The goal is a density of 12.575 g/cm³ for Cd3Pt3Sn2 (Pm), within 0.006 g/cm³, by adjusting the strain along [001] under uniaxial stress. The runs below were done with PET-OMAD-S in UPET. Only the following settings can be run: 0, +1, +2 and +3 %.

I started at 0 %, which gives 12.704 g/cm³.

So far the result is too high, and because stretching a crystal usually lowers its density, the search moves to +2 %. That run gives 12.620 g/cm³.

A linear estimate based on the last two runs suggests +3.1 %. The closest setting is +3 %, and the calculation there gives 12.578 g/cm³.

That is within tolerance of the target, so the search stops here.